Finding the shear strain between [1-100] and [11-20] that gives Y4Ti3SnO14 (R-3m) its target band gap

The question for Y4Ti3SnO14 (R-3m) is at which shear strain between [1-100] and [11-20] its band gap reaches 3.495 eV, within 0.006 eV. We are answering it with r2SCAN calculations in GPAW 26.7.0. Runs are only possible at 0, +1.5, +3 and +4.5 %.

Starting from 0 %, we get 3.512 eV. A value that is too high from the very end of the range narrows things down to one side. Our next run therefore used +3 %, and it returned 3.439 eV. Between 0 % and +3 % the value crosses the target, so +1.5 % was next. It gives 3.496 eV. This meets the target of 3.495 eV within the tolerance, and the search is finished.